The aim here is to find the strain along [001] under uniaxial stress at which TiO2 (I4_1/amd) has a volume per atom of 11.31 Å³, within 0.01 Å³, using rigid-ion Morse calculations in LAMMPS. Runs are possible at -2, -1, 0, +1 and +2 % and at no other setting.

The first run, at +1 %, gives 11.46 Å³. Because stretching a crystal usually gives it more volume and the current value is too high, the workflow selects 0 % as the next setting. It returns 11.41 Å³. A straight line through the last two runs reaches the target at about -2.0 %. The nearest available setting is -2 %, which gives 11.31 Å³. This lies within the tolerance, so the search ends.